Search over strain along [010] under uniaxial stress for a target band gap in ZrSe3 (P2_1/m)

This search looks for the strain along [010] under uniaxial stress at which ZrSe3 (P2_1/m) has a band gap of 0.75 eV, within 0.01 eV. Each run uses r2SCAN+D3(BJ) in GPAW. Runs are available only at -1, 0, +1 and +2 %.

The first setting is 0 %. It gives 0.61 eV. The result is too low. To learn the direction, a second run is made at -1 %. It gives 0.53 eV.

A straight line through the last two runs reaches the target at about +1.8 %. The nearest available setting is +2 %. It gives 0.75 eV. This is within the tolerance of the target, so the search stops.

Below is a table of all runs from this description, listed in order of execution.

```
strain (%),band gap (eV)
0,0.61
-1,0.53
2,0.75
```